Selecting from films with (001) faces that contain iron by density of states near the Fermi level

We seek, among 11 films with (001) faces that contain iron, a crystal whose density of states near the Fermi level is 1.18 states/eV per atom to within 0.02 states/eV per atom. Each candidate is calculated in turn using PBEsol in VASP 6.6.1.

Values of mean nearest-neighbour distance for the candidates, known from earlier calculations, are given in the table.

```json
[
  {"candidate": "Fe2Co3(001)", "crystal structure": "C2/m", "film": "7.9 Å", "mean nearest-neighbour distance (Å)": 2.3645},
  {"candidate": "FeCo3(001)", "crystal structure": "–", "film": "8 Å, Fe at the surface", "mean nearest-neighbour distance (Å)": 2.4283},
  {"candidate": "MnFe2Se3(001)", "crystal structure": "–", "film": "8 Å, Fe at the surface", "mean nearest-neighbour distance (Å)": 2.5046},
  {"candidate": "Fe5B3P2(001)", "crystal structure": "–", "film": "7 Å, P at the surface", "mean nearest-neighbour distance (Å)": 2.0121},
  {"candidate": "Fe3CoB4(001)", "crystal structure": "–", "film": "8 Å, Co at the surface", "mean nearest-neighbour distance (Å)": 1.8994},
  {"candidate": "Fe3RuSi4(001)", "crystal structure": "–", "film": "9 Å, Ru at the surface", "mean nearest-neighbour distance (Å)": 2.2915},
  {"candidate": "Cd3Fe2O5(001)", "crystal structure": "–", "film": "12 Å, Fe at the surface", "mean nearest-neighbour distance (Å)": 2.1809},
  {"candidate": "Fe2As(001)", "crystal structure": "P4/nmm", "film": "11.6 Å", "mean nearest-neighbour distance (Å)": 2.3845},
  {"candidate": "CrFeSi2(001)", "crystal structure": "P2_1", "film": "9.0 Å", "mean nearest-neighbour distance (Å)": 2.2725},
  {"candidate": "FeCoSnO3(001)", "crystal structure": "–", "film": "13 Å, Sn at the surface", "mean nearest-neighbour distance (Å)": 2.0707},
  {"candidate": "Fe2Ni(001)", "crystal structure": "Cmcm", "film": "6.8 Å", "mean nearest-neighbour distance (Å)": 2.4173}
]
```

Earlier results for films with (001) faces that contain iron show that those with a larger mean nearest-neighbour distance mostly have a higher density of states near the Fermi level. This guides the choice of the next candidate.

The first run concerns Fe5B3P2(001) and gives 0.64 states/eV per atom. The result is below target, so a larger mean nearest-neighbour distance is called for. Fe3RuSi4(001) has 2.2915 Å and comes out at 0.94 states/eV per atom. The result falls short of the target. We therefore choose FeCo3(001), whose mean nearest-neighbour distance is larger (2.4283 Å), and obtain 1.09 states/eV per atom. This is too low, so a crystal with a larger mean nearest-neighbour distance is tried next: MnFe2Se3(001), whose mean nearest-neighbour distance is 2.5046 Å. It gives 1.80 states/eV per atom. The search stops here after four runs. The rule and the data collected up to this point place the mean nearest-neighbour distance of the wanted crystal between 2.4283 Å and 2.5046 Å, and none of the remaining candidates falls in that range. Of all results, FeCo3(001)'s value of 1.09 states/eV per atom came closest.